# Which of the crystals of space group I4/mmm reaches a target density

Which of 12 crystals of space group I4/mmm has a density of 9.5 g/cm³, within 0.4 g/cm³? We calculate the density candidate by candidate with MACE-MPA-0 in MACE. We start from the mean atomic mass, which is known for all candidates:

```json
[
  {"candidate": "Al2Cu", "mean atomic mass (u)": 39.2},
  {"candidate": "WSi2", "mean atomic mass (u)": 80.0},
  {"candidate": "CoNiPt2", "mean atomic mass (u)": 126.9},
  {"candidate": "Ga2SeO2", "mean atomic mass (u)": 50.1},
  {"candidate": "Lu2HgO4", "mean atomic mass (u)": 87.8},
  {"candidate": "LaMn2Si2", "mean atomic mass (u)": 61.0},
  {"candidate": "Sn5Te4Se", "mean atomic mass (u)": 118.3},
  {"candidate": "YNi2Si2", "mean atomic mass (u)": 52.5},
  {"candidate": "Fe2Co6NiSi3", "mean atomic mass (u)": 50.7},
  {"candidate": "Hf4CN3", "mean atomic mass (u)": 96.0},
  {"candidate": "Sc2AlN3", "mean atomic mass (u)": 26.5},
  {"candidate": "Mn5Co3", "mean atomic mass (u)": 56.4}
]
```

Earlier results for crystals of space group I4/mmm show that those with a higher mean atomic mass mostly have a higher density. This guides the choice of the next candidate. The search opens with YNi2Si2. Its density is 5.7 g/cm³. The result lies below the target. We move to a higher mean atomic mass and choose Lu2HgO4 (87.8 u), which yields 9.5 g/cm³. This crystal is the one the search looks for, and the search ends after two runs.